The volume per atom of Ba2ZrPbO6 (P4/mmm) as a function of strain along [001] under uniaxial stress

The goal is a volume per atom of 14.86 Å³ for Ba2ZrPbO6 (P4/mmm), with a tolerance of 0.03 Å³. We vary the strain along [001] under uniaxial stress and calculate each case with PET-OMAD-S+D3(BJ) in UPET. Runs can only be made at -3, -1.5, 0, +1.5 and +3 %.

At +1.5 %, the starting point, the value comes out as 15.01 Å³. Here the result is too high. Since stretching a crystal usually gives it more volume, we can tell where to look rather than guess. The next run uses −1.5 %, and it yields 14.75 Å³. A straight line through the last two runs reaches the target at about −0.2 %. The nearest available setting is 0 %, which gives 14.88 Å³. This is within the tolerance of the target, so the search ends after three runs.